For Al4Sb3As (Amm2), the share of Al replaced by In is to be found at which the maximum zone-centre vibration frequency equals 319 cm⁻¹ to within 8 cm⁻¹. The question is answered by calculations with PET-OMAD-S, using UPET. No settings other than 0, 25, 50, 75 and 100 % were considered in the calculations.

First, a run at 100 % is performed, giving 195 cm⁻¹.

A value that was too low was obtained in the first run, which used one of the two extreme settings. The remaining candidates all lay on one side, and 50 % was taken next. The result was 315 cm⁻¹. The deviation from the target is within the tolerance. The search was therefore closed.